Search over share of P replaced by Se for a wanted lattice parameter c of TiMnP2 (P-3m1)

Which share of P replaced by Se gives TiMnP2 (P-3m1) a lattice parameter c of 5.7917 Å within 0.0050 Å? Runs with SevenNet-0 in SevenNet 0.13.0 answer this. Of all settings, only 0, 5.56, 12.5 and 25 % can be used for runs.

At 25 % the value is 6.0529 Å.

5.56 % is tried next, as the first run, made at the outermost setting, came out too high and left settings on one side only. Result: 5.7817 Å.

The target lies between the results at 5.56 % and 25 %, so next 12.5 %: 5.7934 Å.

The search is complete after three runs, as this result lies within tolerance.